We next determine the biaxial strain in the (0001) plane that gives Al2AsP (R3m) a volume per atom of 23.052 Å³, within 0.080 Å³, through a series of PBE calculations in CP2K 2026.2. Runs are available at -2.4, -1.2, 0, +1.2 and +2.4 % and at no other settings.

The first run, at 0 %, gives 22.249 Å³.

The value so far is too low. Since stretching a crystal usually gives it more volume, the next run moved to +2.4 %, which gave 23.076 Å³.

The result falls within the tolerance, so this setting is the one we keep.